**How thickness of a film with (11-20) faces controls the band gap of Al2AsP (R3m)**

Goal of this search: a band gap of 0.99 eV for Al2AsP (R3m), with a tolerance of 0.03 eV. The setting varied is thickness of a film with (11-20) faces. Calculations use PW91 in VASP 6.6.1. Structure relaxation was done separately, with PBEsol. For this search, the available settings are 5.9, 9.9, 13.8 and 17.7 Å. Values in between cannot be calculated.

First try: 9.9 Å. This gives 0.86 eV. Too low, then. With one run, the direction is not yet clear. We try 17.7 Å next and get 1.00 eV. Close enough. The target of 0.99 eV is reached, and the search ends after two runs.